**Matching a target minimum direct gap among crystals of three elements**

Among 12 crystals of three elements, which one reaches a minimum direct gap of 5.4 eV, within 0.2 eV? Calculations with r2SCAN+D3(BJ)-ATM in the unnamed code go through them one at a time. For every candidate, earlier calculations provide the mean nearest-neighbour distance, listed below.

```json
[
  {"candidate": "SrHfO3", "structure": "Pnma", "mean nearest-neighbour distance (Å)": 2.1671},
  {"candidate": "GaTeCl", "structure": "Pnnm", "mean nearest-neighbour distance (Å)": 2.3340},
  {"candidate": "ZrHfO4", "structure": "Pmmn", "mean nearest-neighbour distance (Å)": 2.0659},
  {"candidate": "ZnIn2S4", "structure": "P6_3mc", "mean nearest-neighbour distance (Å)": 2.4371},
  {"candidate": "ZrHf2Se6", "structure": "P-31m", "mean nearest-neighbour distance (Å)": 2.6718},
  {"candidate": "MoSeS", "structure": "P6_3mc", "mean nearest-neighbour distance (Å)": 2.4465},
  {"candidate": "RbScO2", "structure": "P6_3/mmc", "mean nearest-neighbour distance (Å)": 2.2413},
  {"candidate": "InHO", "structure": "Fddd", "mean nearest-neighbour distance (Å)": 2.0221},
  {"candidate": "ZrSiO4", "structure": "F-43m", "mean nearest-neighbour distance (Å)": 1.6738},
  {"candidate": "CuBiCl4", "structure": "C2/m", "mean nearest-neighbour distance (Å)": 2.6211},
  {"candidate": "GaAlP2", "structure": "P3m1", "mean nearest-neighbour distance (Å)": 2.3565},
  {"candidate": "MgZnS2", "structure": "Pmc2_1", "mean nearest-neighbour distance (Å)": 2.3553}
]
```

Earlier results for crystals of three elements show that those with a larger mean nearest-neighbour distance mostly have a smaller minimum direct gap, which helps guide the choice.

The first candidate is ZnIn2S4, with a minimum direct gap of 0.5 eV. Since the value falls short, we turn to ZrSiO4, with a smaller mean nearest-neighbour distance of 1.6738 Å. The result is 5.4 eV. That matches 5.4 eV closely enough, so this crystal is the one.